**A search over share of V replaced by Ti for a chosen volume per atom of VO2 (C2/m)**

For VO2 (C2/m), the question was at which share of V replaced by Ti its volume per atom would equal 12.09 Å³, to within 0.02 Å³. Runs with PET-OMat-S in UPET were made to answer it. Only the settings 0, 25, 50, 75 and 100 % were available for the runs.

At 50 %, the first run gave 12.14 Å³. The value lay above the target, but one run did not indicate the direction of change. A second run at 25 % gave 12.06 Å³. Although the target of 12.09 Å³ fell between the results for the neighbouring settings 25 % and 50 %, both missed it by more than the tolerance. The best of them was 25 %, which gave 12.06 Å³. A linear estimate put the target at about 34 %.